Finding the biaxial strain in the (110) plane that gives TiN (rock salt) a target strain normal to the plane

We look for the biaxial strain in the (110) plane at which TiN (rock salt) has a strain normal to the plane of 0.472 %, within 0.090 %, using PBE calculations in VASP. Calculations are available only at the following settings: -1.5, -0.75, +0.75 and +1.5 %.

The first run, at +1.5 %, gives −0.869 %.

So far the result is too low. It is known that a crystal that is stretched in a plane usually gets thinner across it. The search therefore continues with −0.75 % and obtains 0.444 %. The search is complete, since the result now meets the target of 0.472 % within the tolerance. It used two runs.